We want the number of layers at which the electron affinity of MoS2 (P6_3/mmc) reaches 4.44 eV, within 0.01 eV. r2SCAN+rVV10 calculations in VASP answer this. Before these calculations we relax all structures with PBE+D3(BJ). The runs exist for 1, 2, 3 and 4 layers, and for no other settings.

Run one uses 1 layer and yields 4.23 eV. With the first run placed at the extreme end of the range and its result too low, the search could only move in one direction. 2 layers was therefore tried next, giving 4.30 eV. The value moves toward the target but stops short. We push on to 4 layers. This gives 4.43 eV. This lies within the tolerance of the target, so the search ends.